### Search for a target minimum direct gap among crystals of space group P3m1

The question is which of 12 crystals of space group P3m1 has a minimum direct gap of 2.374 eV, within 0.070 eV. The minimum direct gap is calculated with G0W0@PBE in VASP 6.6.1, one candidate at a time. Before the calculations, the structures were relaxed with PBE+D3(BJ).

The following table lists the candidates with their previously known mean atomic masses.

```
candidate   mean atomic mass (u)
Ga3InSe2S2                  68.3
Al4SeS3                     35.4
AlB3PN3                     16.6
W2Se3S                     106.1
Sn3SeS5                     66.2
PtSnSe2S2                   89.3
ScGaO3                      32.5
ScInO3                      41.6
LaScTe3                    113.3
ScAlO3                      24.0
Al4TeSe2S                   53.2
SnPbP2                      97.0
```

For crystals of space group P3m1, earlier calculations indicate that the minimum direct gap is mostly smaller where the mean atomic mass is higher. The search made use of this.

1. The initial candidate, Sn3SeS5, has a calculated minimum direct gap of 1.909 eV.
2. This is too low, so a crystal with a lower mean atomic mass is taken next: Al4TeSe2S, with a mean atomic mass of 53.2 u. It gives 2.373 eV.

This crystal is therefore the one that was sought, and the search ended there.